**The biaxial strain in the (001) plane that gives Al3BN4 (P-43m) a chosen mean nearest-neighbour distance**

Calculations with r2SCAN, run in GPAW, were used to find the biaxial strain in the (001) plane that brings the mean nearest-neighbour distance of Al3BN4 (P-43m) to 1.7640 Å, allowing a deviation of 0.0010 Å. Calculations for this entry are available only at 0, +1.2, +2.4 and +3.6 %.

Starting at 0 %, the calculation gives 1.7410 Å. So far the result is too low. It is known that stretching a crystal usually moves its atoms apart, so +2.4 % is the natural next step, and it gives 1.7565 Å. Taking a straight line through the previous two runs, the target falls at about +3.6 %, and the closest setting that can be used, +3.6 %, produces 1.7642 Å. With this the result falls inside the tolerance, so no further runs are needed.